### Finding the biaxial strain in the (0001) plane at which MgZnSeS (P3m1) reaches a target mean nearest-neighbour distance

The aim is the biaxial strain in the (0001) plane that brings the mean nearest-neighbour distance of MgZnSeS (P3m1) to 2.434 Å, within 0.002 Å. Calculations with MACE-MPA-0 in MACE answer this. Runs exist for -2, -1, 0, +1 and +2 % and for no other setting.

The first run, at 0 %, gives 2.454 Å.

Because stretching a crystal usually moves its atoms apart, a value that is too high calls for -2 %. This gives 2.435 Å.

The target of 2.434 Å is thus met within tolerance, after two runs.